A screen of crystals of space group P-43m for a chosen estimated Vickers hardness

Which of 10 crystals of space group P-43m has an estimated Vickers hardness of 12 GPa, within 1 GPa? We calculate the estimated Vickers hardness with LDA in VASP 6.6.1, one candidate at a time. Here is the bulk modulus for each candidate, taken from earlier calculations.

```
candidate  bulk modulus (GPa)
In4PN3                 118.04
Ga3InAs4                70.49
SiSn3C4                161.50
Ga4Sb3As                59.09
Ga4SbAs3                68.70
B4As3N                 177.70
InB3N4                 291.71
Si3SnC4                203.18
In4As3P                 62.35
B4AsN3                 282.12
```

In crystals of space group P-43m, bulk modulus and estimated Vickers hardness mostly rise together: a higher bulk modulus goes with a higher estimated Vickers hardness. Earlier results show this, and we use it here.

We start with InB3N4. The result is 24 GPa. The result is above the target. Next: a crystal with a lower bulk modulus, namely Si3SnC4 (203.18 GPa). Result: 23 GPa. Since the result is too high, we choose a crystal with a lower bulk modulus. This is In4PN3, at 118.04 GPa. Its result is 7 GPa. A straight line through the last two results reaches the target at a bulk modulus near 144.65 GPa. The closest candidate still left is SiSn3C4 (161.50 GPa), which gives 16 GPa. The search ends here without a match. The results so far and the search rule place the wanted bulk modulus between 118.04 GPa and 161.50 GPa. No untried candidate falls in that range. The closest result is that of SiSn3C4, at 16 GPa.